### Dependence of the mean nearest-neighbour distance of WSi2 (I4/mmm) on thickness of a film with (101) faces

Calculations with PET-OMAD-S in UPET are used to locate the thickness of a film with (101) faces at which the mean nearest-neighbour distance of WSi2 (I4/mmm) equals 2.5477 Å to within 0.0009 Å. Runs are available only at 5.9, 8.9, 11.9 and 14.8 Å.

The first run, at 11.9 Å, gives 2.5539 Å. The result is above the target. To learn the direction, a run at 14.8 Å follows, which gives 2.5599 Å. The last step went the wrong way, so the next run is on the other side, at 5.9 Å. It gives 2.5426 Å. The target lies between the results at 5.9 Å and 11.9 Å, so the next run is at 8.9 Å, which gives 2.5471 Å. This meets the target of 2.5477 Å within the allowed deviation. No further runs are needed.

The runs described above are summarized below in chronological order.

```
thickness (Å),mean nearest-neighbour distance (Å)
11.9,2.5539
14.8,2.5599
5.9,2.5426
8.9,2.5471
```